I go through 13 crystals that contain titanium one by one, calculating the band gap with G0W0@r2SCAN in VASP, until one is within 0.10 eV of 3.91 eV. Structure relaxation was done earlier, with HSE06. Known mean atomic mass of each candidate:

```
candidate         structure  mean atomic mass (u)
Ba2HfTiO6            P4/mmm                  59.7
SrCaTi2O6             I-42m                  31.9
HfTiO4                I-4m2                  48.4
Ca2HfTiO6            P4/mmm                  40.3
CaTiO3               I4/mcm                  27.2
Zr3TiO8               I-42m                  37.5
Ba4ZrHfTi2O12        I4/mmm                  55.3
Zr2HfTiS8              C222                  55.4
Zr2HfTiS4O4              C2                  50.1
TiPtGe         half-Heusler                 105.2
Ti3Pb2O8               C2/m                  52.8
TiNiGe         half-Heusler                  59.7
Sr2HfTiO6            P4/mmm                  49.8
```

Among crystals that contain titanium, a higher mean atomic mass has mostly gone with a smaller band gap in earlier results, so I let the mean atomic mass guide my choice.

1. I start with Ti3Pb2O8: 3.59 eV.
2. Since the value is too low, I pick HfTiO4, whose mean atomic mass is lower at 48.4 u. Result: 4.01 eV.

It matches 3.91 eV within the tolerance, so this is the crystal I wanted.